The task is to find the biaxial strain in the (001) plane that brings the minimum direct gap of BaTiO3 (cubic perovskite) to 1.92 eV, within 0.01 eV. Each run is a PBE calculation in Quantum ESPRESSO. Runs are available only at 0, +1, +2 and +3 %.

The first run, at +3 %, gives 1.78 eV. The first run used an extreme setting. Its value is too low. Only settings on one side remain. The next run uses +2 %. It gives 1.83 eV.

A linear estimate from the last two runs points to about +0.2 %. The closest setting we can use is 0 %. The result there is 1.92 eV. The target was 1.92 eV. This result lies within the tolerance, so we stop after three runs.